The aim is to find, among 12 crystals that contain aluminium, one with a volume per atom of 34.60 Å³ (tolerance 0.70 Å³). Candidates are calculated one by one using MACE-MPA-0+D3(BJ) in MACE.

Known values of mean atomic mass for all candidates:

| candidate | mean atomic mass (u) |
|---|---|
| Al3SbAs2 (Pm) | 58.76 |
| Zn2Al2CdO6 (R3m) | 35.74 |
| SrAl2SnO6 (R32) | 35.63 |
| Al5Ga2InTe3Se5 (Pm) | 72.93 |
| YTiAl2O6 (Imm2) | 28.67 |
| LiNbAlBiO6 (Pm) | 43.18 |
| AlGa5Sb2As4 (P1) | 76.57 |
| AlIn3Hg2Te8 (C2) | 128.10 |
| MgAl2C2 (P-3m1) | 20.46 |
| ZnAlInO4 (R3m) | 38.74 |
| AlAgPt3O8 (R3m) | 65.24 |
| BaScAlB2O7 (R3) | 28.57 |

Earlier results for crystals that contain aluminium show that those with a higher mean atomic mass mostly have a larger volume per atom, and this guided the choice of candidates.

The search begins with MgAl2C2, whose volume per atom comes out at 11.30 Å³.

To bring the value up, a candidate with a higher mean atomic mass is needed. AlIn3Hg2Te8, whose mean atomic mass is 128.10 u, gives 34.32 Å³.

This crystal meets the target within the tolerance, and the search finished after two runs.